Which of the crystals that contain nitrogen has the wanted bulk modulus

Among 14 crystals that contain nitrogen, we look for one with a bulk modulus of 137.4 GPa, within 7.0 GPa. The bulk modulus is calculated for one candidate at a time with SevenNet-l3i5 in SevenNet.

Earlier calculations already provide the formation energy of each candidate, as listed below.

| candidate | formation energy (eV/atom) |
|---|---|
| InB2N3 (Cmc2_1) | -0.3344 |
| Ta2Nb2CrN5 (C2/m) | -0.8063 |
| Sr2HfSnN4 (C2/m) | -0.8531 |
| Hf3TiN4 (Pm-3m) | -1.7717 |
| Si3Ge3N8 (R3) | -0.5183 |
| Sn3N4 (I-43d) | 0.2893 |
| YSc2N3 (I4/mmm) | -1.8075 |
| TiCrN2 (P4/mmm) | -1.0899 |
| HfTi4N5 (C2/m) | -1.7696 |
| Ga5SbAsPN2 (Cm) | -0.0735 |
| ZrCr3N4 (R-3m) | -0.7207 |
| GaIn3N4 (P3m1) | -0.0424 |
| ScAlGaN3 (Cmmm) | -0.9873 |
| SiGeSnN4 (I2_12_12_1) | -0.2446 |

Earlier results for crystals that contain nitrogen show that those with a higher formation energy mostly have a lower bulk modulus. This trend guides the choice among the candidates. First in line is ZrCr3N4, with a result of 263.9 GPa. To bring the value down toward the target, we take GaIn3N4, with a higher formation energy of -0.0424 eV/atom. Its result is 133.3 GPa. The target of 137.4 GPa has now been reached closely enough, and this crystal ends the search after two runs.